## Screening crystals of space group Pm by band gap

Among 13 crystals of space group Pm I want to find one with a band gap of 2.127 eV, within 0.100 eV. The band gap is computed with PBEsol in Quantum ESPRESSO for one candidate after another. I already know the mean atomic mass of all candidates. Here it is:

| candidate | mean atomic mass (u) |
|---|---|
| Si2SnN4 | 33 |
| KNaH2O2 | 16 |
| PdPtSiGe | 101 |
| CaZrTiPbO6 | 48 |
| TiIrRu2Si4 | 69 |
| In2AgAu2Pd5 | 126 |
| Rb2Se3N2O3 | 48 |
| Pd3PtGe4 | 101 |
| TiCdH2O4 | 28 |
| AlGa2BAs2N2 | 44 |
| TiWO5 | 45 |
| GaAlP2 | 40 |
| Zn6WTeN8 | 51 |

Earlier results tell me that, for crystals of space group Pm, the band gap mostly goes down when the mean atomic mass goes up. This guides which candidate I try next.

For Zn6WTeN8, the first candidate, I find 1.181 eV. Too low, then. I move to TiCdH2O4, whose mean atomic mass is lower at 28 u, and get 2.406 eV. A straight line through the last two results puts the target at a mean atomic mass of about 33 u. Of the crystals left, Si2SnN4 comes nearest, at 33 u, and it gives 2.161 eV. This is near enough to 2.127 eV, and I take this crystal as the one sought.